At what strain along [0001] under uniaxial stress does LuCrFeO4 (R3m) arrive at a volume per atom of 12.767 Å³, give or take 0.010 Å³? The search below answers this with CHGNet 0.3.0 calculations in the chgnet package. Runs are available at 0, +1.2, +2.4 and +3.6 % and at no other settings.

Starting at 0 %, the calculation returns 12.683 Å³. It is known that stretching a crystal usually gives it more volume. Since the value found so far is too low, the search shifts accordingly to +2.4 %, where the result is 12.827 Å³. A linear estimate from the last two runs points to roughly +1.4 %, so the next run uses the nearest available setting, +1.2 %, and yields 12.761 Å³. That is within the tolerance, so the search ends there, after three runs.